Setting the biaxial strain in the (001) plane for a target band gap in LuBi2ClO4 (P4/mmm)

The task is to find the biaxial strain in the (001) plane at which LuBi2ClO4 (P4/mmm) has a band gap of 1.642 eV, within 0.009 eV. Calculations with PBE, run in VASP, provide the answer. The available runs cover -1.5, -1, -0.5 and 0 % and nothing in between.

We start at 0 % and obtain 1.510 eV. With the first run at an extreme setting already falling short, the search can move in one direction only. It continues with -0.5 % and obtains 1.576 eV.

Drawing a straight line through the last two points puts the target near -1.00 %. The closest setting we can use is -1 %, and it yields 1.636 eV. With the target reached within the tolerance, no further runs are needed. In total the search took three runs.